Out of 11 crystals that contain arsenic, we want the one with a maximum zone-centre phonon frequency without LO shift of 165.1 cm⁻¹, within 10.0 cm⁻¹. Candidates are calculated in turn with PBE+D3(BJ), using VASP 6.6.1.

Here is the mean atomic mass of every candidate, which we know beforehand.

<table>
<tr><th>candidate</th><th>structure</th><th>mean atomic mass (u)</th></tr>
<tr><td>Al2SbAs</td><td>P3m1</td><td>63</td></tr>
<tr><td>AlBiAsP</td><td>P3m1</td><td>85</td></tr>
<tr><td>As2Se2S</td><td>Cm</td><td>68</td></tr>
<tr><td>Mg2AsBr</td><td>R3m</td><td>51</td></tr>
<tr><td>SbAsP2</td><td>P1</td><td>65</td></tr>
<tr><td>NbAlAs2Br2</td><td>Pm</td><td>72</td></tr>
<tr><td>In2SbAs</td><td>P4mm</td><td>107</td></tr>
<tr><td>AuBiAsCl</td><td>R3m</td><td>129</td></tr>
<tr><td>As2Te3</td><td>C2/m</td><td>107</td></tr>
<tr><td>Al4Sb3As</td><td>P-43m</td><td>69</td></tr>
<tr><td>Al2B2As3P</td><td>P-6m2</td><td>41</td></tr>
</table>

Earlier results for crystals that contain arsenic show that those with a higher mean atomic mass mostly have a lower maximum zone-centre phonon frequency without LO shift. We use this to choose the next candidate. For NbAlAs2Br2, the first candidate, the maximum zone-centre phonon frequency without LO shift is 328.3 cm⁻¹. That is too high, so the next pick has a higher mean atomic mass: In2SbAs, at 107 u. It gives 159.9 cm⁻¹. The search stops with this crystal, since it is the one we were looking for.